At which strain along [001] under uniaxial stress does the volume per atom of Zn5Te3Se2 (I-4m2) come to 26.268 Å³, within 0.030 Å³? Calculations with Stillinger-Weber, carried out in LAMMPS 22 Jul 2025, are used to answer this. Calculations can be carried out only at the following settings: -3, -1.5, 0, +1.5 and +3 %.

Starting at +3 %, the calculation gives 26.417 Å³.

It is known that stretching a crystal usually gives it more volume. As the value so far is too high, the next setting lies on the side this indicates, and the run at +1.5 % gives 26.282 Å³.

This lies within the tolerance of the target value, and no further runs are needed.